**Search among crystals that contain zinc for a given band gap**

A crystal with a band gap of 0.64 eV (tolerance 0.07 eV) is sought among 11 crystals that contain zinc. Each candidate is calculated in turn, using PBE in GPAW. Prior to these calculations, all structures had been relaxed with PBEsol.

The candidates are listed with their known mean atomic masses:

```
candidate,mean atomic mass (u)
ZnCdSe2 (R3m),84
ZnTe (P6_422),96
MgZnHg2S4 (Pmm2),77
ZnBe2Cd3S6 (P1),51
MgZnCd3Te5 (Cm),106
ZnCdWMoO8 (P2),49
ZnIn4CdO8 (F-43m),55
MgZnO2 (F-43m),30
ZnCdHgTe3 (Imm2),127
Na2Zn2S3 (P2_1/c),39
ZnPbTeSe (R3m),120
```

The selection was guided by earlier results for crystals that contain zinc, according to which those with a higher mean atomic mass mostly have a smaller band gap.

For ZnCdSe2, taken first, the band gap is found to be 0.74 eV. Too high. Next is ZnTe, whose mean atomic mass is higher (96 u). Result: 0.60 eV. The crystal sought is therefore this one. No further candidates were examined.